## Volume per atom of CaAlCuSb2 (P3m1) as a function of biaxial strain in the (0001) plane

This memo describes a search for the biaxial strain in the (0001) plane at which CaAlCuSb2 (P3m1) has a volume per atom of 25.55 Å³, with a tolerance of 0.03 Å³. The calculations use PBEsol in VASP. Calculations are available only at the following settings: -0.75, 0, +0.75 and +1.5 %.

The first run, at −0.75 %, gives 25.14 Å³. The value so far is too low. Since stretching a crystal usually gives it more volume, the next run uses 0 %, which gives 25.35 Å³.

Using a linear estimate from the last two runs, the target lies at about +0.71 %. The nearest available setting, +0.75 %, gives 25.56 Å³. This satisfies the tolerance, and the search is concluded.